Search among crystals of space group P-3m1 for a given elastic constant C12

Task: find, among 13 crystals of space group P-3m1, a crystal whose elastic constant C12 is 34.60 GPa (tolerance 5.00 GPa). Method: MACE-MPA-0, program: MACE 0.3.16, one candidate per run.

The table gives the mean nearest-neighbour distance of the candidates, taken from earlier calculations.

| candidate | mean nearest-neighbour distance (Å) |
|---|---|
| Ba3HfTi2O9 | 2.1855 |
| TaMo3N4 | 2.1719 |
| LiNiSn2 | 2.6480 |
| Sr2CaSe3 | 3.0785 |
| CoAuSn2 | 2.6340 |
| Hf5MoC4 | 2.2284 |
| GaInCu2O4 | 1.9263 |
| Y2PTe2Se | 2.8502 |
| MgZn2P2 | 2.5075 |
| NiAuBi2 | 2.7608 |
| MgBe2As2 | 2.4096 |
| HfNbC2 | 2.3181 |
| MnFeTe2 | 2.7221 |

In earlier results for crystals of space group P-3m1, the mean nearest-neighbour distance and the elastic constant C12 mostly move in opposite directions: a larger mean nearest-neighbour distance, a lower elastic constant C12. This trend guides the search among the candidates.

1. We start with CoAuSn2. The result is 75.09 GPa.
2. Too high. Next is a crystal with a larger mean nearest-neighbour distance, namely Y2PTe2Se (2.8502 Å), which gives 37.21 GPa.

The tolerance is met, and the search ends with this crystal.